The target is a lattice parameter c of 3.614 Å for ZrRuSi (P-62m), within 0.004 Å. The corresponding share of Ru replaced by W is located by a sequence of MACE-MPA-0 calculations in MACE 0.3.16. Within the present scheme, calculations are possible exclusively at 0, 33.3, 66.7 and 100 %.

At 100 %, the first calculation yields 3.571 Å.

The search began at an extreme of the available settings. The value obtained there was too low, which leaves only settings on one side. Of these, 66.7 % is taken next and gives 3.583 Å.

Since the last step moved towards the target without reaching it, the setting is advanced further, to 0 %, where the value is 3.658 Å.

A straight line through the last two runs reaches the target at about 39 %. The nearest available setting, 33.3 %, gives 3.613 Å.

Since this is within the tolerance, the search terminates here, having required four runs.

All runs discussed in this section are summarised in the table below, in the order of execution.

| share replaced (%) | c (Å) |
|---|---|
| 100 | 3.571 |
| 66.7 | 3.583 |
| 0 | 3.658 |
| 33.3 | 3.613 |